Among 11 crystals of space group P3m1, I looked for one with a maximum zone-centre phonon frequency without LO shift of 696.07 cm⁻¹ to within 20.00 cm⁻¹, running AM05 in SIESTA on one candidate after the other. Earlier calculations give the volume per atom for every candidate, listed below.

```
candidate  volume per atom (Å³)
MgSiSb2                    31.2
AlGaInAs3                  24.9
ScBN2                      10.0
Li3LaBiP                   20.7
MgHg2Te3                   35.5
MgZnPI                     28.1
MgZn3O4                    12.0
WMoN2                      11.6
Li3LaAsP                   18.3
CdZnS2                     22.4
CdCuS2                     20.8
```

Earlier results for crystals of space group P3m1 show that those with a larger volume per atom mostly have a lower maximum zone-centre phonon frequency without LO shift. That guides the choice of the next candidate.

The first candidate is Li3LaAsP, with a maximum zone-centre phonon frequency without LO shift of 458.36 cm⁻¹. The last result lies below the target. Going to a smaller volume per atom, the choice is WMoN2 with 11.6 Å³, giving 754.60 cm⁻¹. The straight line through the two most recent results crosses the target at a volume per atom of about 12.9 Å³. MgZn3O4, at 12.0 Å³, is the closest candidate left and gives 595.29 cm⁻¹. No hit this time. The computed values point to a volume per atom between 11.6 Å³ and 12.0 Å³ for the crystal we are after, and no remaining candidate sits in that range. WMoN2 came closest with 754.60 cm⁻¹.